## Matching a desired effective electron mass within crystals that contain cadmium

Which of 12 crystals that contain cadmium has an effective electron mass of 0.209 mₑ, within 0.010 mₑ? To answer this, the effective electron mass is calculated candidate by candidate at the PBE level using VASP.

Previously computed values of the minimum direct gap are collected for all candidates in the following table.

```
candidate,minimum direct gap (eV)
HfTiCd2O6 (R3),2.38
Zn4CdTe4S (Imm2),0.88
CdPbSe2 (R-3m),0.75
Cd2SiGeN4 (Pc),1.52
CaCdF4 (R-3m),4.58
Zn2Cd3S5 (R3m),1.18
CdSi2SnO7 (C2),2.77
MgCd3SeS3 (Pm),1.25
HfCd2SiN4 (Pc),1.71
Be2Cd2Te3Se (R3m),0.84
In2CdS4 (spinel),1.14
Be3Cd5Te8 (Cm),1.11
```

In the case of crystals that contain cadmium, earlier work shows that a larger minimum direct gap is largely associated with a larger effective electron mass, and the search is steered accordingly. We begin with Zn2Cd3S5, for which the effective electron mass is 0.135 mₑ. As this falls short of the target, a crystal with a larger minimum direct gap is chosen next: HfCd2SiN4, with 1.71 eV, which gives 0.368 mₑ. Joining the two most recent results with a straight line indicates a minimum direct gap of roughly 1.35 eV. MgCd3SeS3, at 1.25 eV, is the closest remaining choice and returns 0.147 mₑ. A straight line through the last two results places the target at a minimum direct gap of about 1.38 eV. Of the remaining candidates, Cd2SiGeN4 (1.52 eV) comes closest and gives 0.202 mₑ. This crystal therefore meets the criterion of 0.209 mₑ, and the search concludes after four runs.